This search covers 11 crystals that contain lead. The target bulk modulus is 106 GPa, within 5 GPa. Candidates are calculated one after the other with SevenNet-l3i5 in SevenNet. For each candidate, earlier calculations provide the formation energy. These values are listed below.

| candidate | structure | formation energy (eV/atom) |
|---|---|---|
| Sn3PbSeS3 | Immm | -0.44 |
| Fe2SnPb3 | Fmm2 | 0.27 |
| HfPbO2F2 | R3m | -2.84 |
| BaSn2PbO6 | Pmm2 | -1.77 |
| Nb3SnPb2O9 | P4/mmm | -1.89 |
| Pb7Se2S5 | C2/m | -0.55 |
| TiSiPb2O6 | P4/mmm | -2.07 |
| SnPbSO2 | P4/mmm | -0.85 |
| TiSnPb2O6 | P4mm | -1.85 |
| MgPbSeS | P4/mmm | -0.77 |
| Ni3PtSi2Pb2 | Pm | -0.29 |

Earlier data on crystals that contain lead: formation energy and bulk modulus mostly move in opposite directions. So a higher formation energy points to a lower bulk modulus. This guides the selection. Start with Nb3SnPb2O9. The run gives 169 GPa. The result is too high. Next is a crystal with a higher formation energy: Pb7Se2S5, with -0.55 eV/atom. It gives 50 GPa. A straight line through the last two results puts the target at a formation energy of about -1.18 eV/atom. Closest among those left is SnPbSO2 (-0.85 eV/atom), which gives 96 GPa. Too low. So the next candidate has a lower formation energy. This is BaSn2PbO6, at -1.77 eV/atom. Result: 125 GPa. Result: no match found. The target was 106 GPa. The search rule and the completed runs place the expected formation energy between -1.77 eV/atom and -0.85 eV/atom. None of the remaining candidates falls in that interval. Closest value: 96 GPa, for SnPbSO2.